We searched 9 crystals that contain barium for a formation energy of −3.04 eV/atom within 0.07 eV/atom, running MACE-MPA-0+D3(BJ) in MACE on one candidate at a time.

From earlier calculations, the candidates had the following values of volume per atom:

| candidate | structure | volume per atom (Å³) |
|---|---|---|
| Ba3Zr2SnO9 | P4/mmm | 14.93 |
| BaSrHf2O6 | R3m | 14.31 |
| Ba2ZrTiO6 | P4/mmm | 13.98 |
| BaSrZrTiO6 | F-43m | 13.59 |
| BaSrP4O12 | P2/m | 11.31 |
| Ba2LaSbO6 | R-3 | 16.29 |
| BaHgO2 | R-3m | 24.18 |
| BaYbPCl | R3m | 29.42 |
| BaCSIN | P2_1/m | 27.12 |

For crystals that contain barium, a larger volume per atom had mostly come with a higher formation energy in earlier results, so the search followed that trend.

1. The first candidate was Ba2ZrTiO6, with a formation energy of −3.38 eV/atom.
2. The value fell short of the target, so we moved to a larger volume per atom and took Ba2LaSbO6 (16.29 Å³), which gave −2.88 eV/atom.
3. A straight line through the last two results put the target at a volume per atom of about 15.55 Å³. Of those left, Ba3Zr2SnO9 came nearest, at 14.93 Å³, and gave −3.13 eV/atom.

The search ended without a match. Going by the results so far and the rule that guided the search, the wanted crystal should have had a volume per atom between 14.93 Å³ and 16.29 Å³, but none of the untried candidates fell in that range. The closest result was that of Ba3Zr2SnO9, at −3.13 eV/atom.